Which of 10 crystals that contain aluminium has a formation energy of -0.55 eV/atom, within 0.10 eV/atom? The formation energy is calculated for one candidate at a time with r2SCAN+D3(BJ)-ATM in the unnamed code.

Earlier calculations give the following mean nearest-neighbour distances for the candidates.

```
candidate  structure  mean nearest-neighbour distance (Å)
AlGaAu2O4       R-3m                                 1.99
Al2SiGeO7         Cm                                 1.69
AlInSbAs        P3m1                                 2.55
K2NaAlF6       Fm-3m                                 2.06
LaScAl2O6        R32                                 1.96
La6MgAl       P4/mmm                                 3.51
AlCdNO        Pmc2_1                                 1.92
Al2O3           R-3c                                 1.85
Ba2TaAlO6     P4/mmm                                 2.13
MgAl2O4       spinel                                 1.92
```

In earlier results for crystals that contain aluminium, those with a larger mean nearest-neighbour distance mostly showed a higher formation energy. Candidates are chosen with this in mind.

Ba2TaAlO6 is taken first and gives -3.29 eV/atom.

Too low, so the search turns to a larger mean nearest-neighbour distance, choosing La6MgAl (3.51 Å), which gives -0.13 eV/atom.

Too high, so the search turns to a smaller mean nearest-neighbour distance, choosing AlInSbAs (2.55 Å), which gives -0.32 eV/atom.

No untried candidate has a mean nearest-neighbour distance between 2.13 Å and 2.55 Å, the interval in which the sought crystal is expected to lie according to the results so far and the rule guiding the search. The search therefore closed with AlInSbAs as the closest case, at -0.32 eV/atom.